Finding the biaxial strain in the (100) plane that sets the in-plane stress of ZnWO4 (P2/c)

The aim is to find the biaxial strain in the (100) plane at which ZnWO4 (P2/c) has an in-plane stress of -2.6 GPa within 0.5 GPa, using PBE calculations in VASP. Runs are available only at -2, -1, +1 and +2 %.

We begin at +2 % and obtain 4.5 GPa. Because more stretching needs more tensile stress, a value that is too high calls for a move toward +1 %. That run gives 2.3 GPa.

A linear estimate from the last two runs puts the target near -1.2 %. The closest setting available is -1 %, and it yields -2.4 GPa. This is within the tolerance, and the search ends.